Target: a minimum direct gap of 1.288 eV, with a tolerance of 0.200 eV. Candidates: 13 crystals of space group R3m. Each is calculated in turn with r2SCAN in VASP. From earlier calculations, the mean nearest-neighbour distance of each candidate is already known:

| candidate | mean nearest-neighbour distance (Å) |
|---|---|
| ScBN2 | 1.70 |
| AlB4As4N | 1.95 |
| LiCNO | 1.43 |
| MgZn3CdO5 | 1.98 |
| MgZnCd2S4 | 2.43 |
| Al2BiSb | 2.70 |
| ScGaIn2N4 | 2.24 |
| Al2B3N5 | 1.62 |
| Y3AlInN5 | 2.33 |
| HfSeS | 2.58 |
| Ga4As3P | 2.42 |
| ZnCd2Hg2Te5 | 2.78 |
| Al2Ga3P5 | 2.36 |

Earlier results for crystals of space group R3m point to a trend. A larger mean nearest-neighbour distance mostly comes with a smaller minimum direct gap, so we pick candidates accordingly. Candidate one: Al2BiSb. Result: 0.789 eV. Because the result is too low, HfSeS is calculated next. Its mean nearest-neighbour distance of 2.58 Å is smaller, and it yields 0.624 eV. This step, to HfSeS, went against the expected trend and away from the target. So the mean nearest-neighbour distance is only part of the picture, and the search continues. Because the result is too low, Ga4As3P is calculated next. Its mean nearest-neighbour distance of 2.42 Å is smaller, and it yields 1.179 eV. This crystal meets the target, and the search ends after three runs.